This page tracks a search for the strain along [010] under uniaxial stress that brings the uniaxial stress of NbW (Cmmm) to 2.6 GPa within 0.3 GPa, with each run done in VASP at the PBEsol level. Runs are only possible at the following settings: -1.5, -0.75, +0.75 and +1.5 %.

Starting from +0.75 %, the result is 1.4 GPa.

Our current value is too low. Physics points the way here: more stretching needs more tensile stress. Following that, we moved to +1.5 % and obtained 2.7 GPa.

This lies within the tolerance of the target, so the search ends here, after two runs.